It was to be found which of 10 crystals of space group P2_1/c reaches a band gap of 2.64 eV, within 0.10 eV. For this, the candidates were calculated one at a time with PBEsol, using VASP.

For each candidate the formation energy was known beforehand from earlier calculations, as shown in the following table.

| candidate | formation energy (eV/atom) |
|---|---|
| RbInBr4 | -1.26 |
| RbAlBr4 | -1.42 |
| CrInBr3 | -0.71 |
| ZrSiO4 | -3.03 |
| NbAlO4 | -2.72 |
| BeInN | -0.43 |
| LiScN2Cl2 | -1.17 |
| NbSbO4 | -2.20 |
| PdPtTe4 | -0.31 |
| LuPO4 | -3.04 |

Among crystals of space group P2_1/c, earlier results indicate that the band gap is mostly smaller where the formation energy is higher. This served as a guide in the search. First, NbAlO4 was calculated, with a result of 1.66 eV. Too low a result was obtained, and the next candidate, LuPO4, was picked for its lower formation energy of -3.04 eV/atom. Its result is 5.62 eV. A linear estimate from the last two results places the target at a formation energy of about -2.80 eV/atom. The nearest remaining candidate is ZrSiO4, at -3.03 eV/atom, which gave 2.57 eV. With this value the target of 2.64 eV is reached within the tolerance, and this crystal was taken as the answer after three runs.